For PdTe2 (CdI2 type), which pressure brings the volume per atom to 23.9 Å³? We accept a result within 0.1 Å³. Calculations are done with SCAN, using VASP. The setting is limited to a fixed set. It can take 0, 1.5, 3 and 6 GPa, and nothing in between.

First run: 3 GPa. Result: 23.0 Å³. So far the value is too low. Physics helps here: pressure lowers the volume per atom. The next run therefore uses 1.5 GPa and gives 23.4 Å³.

The linear estimate from the last two runs is about −0.4 GPa. We take 0 GPa, the closest available setting. The result is 23.9 Å³. Close enough. The search stops after three runs.

Table of runs, in the order made:

| pressure (GPa) | volume per atom (Å³) |
|---|---|
| 3 | 23.0 |
| 1.5 | 23.4 |
| 0 | 23.9 |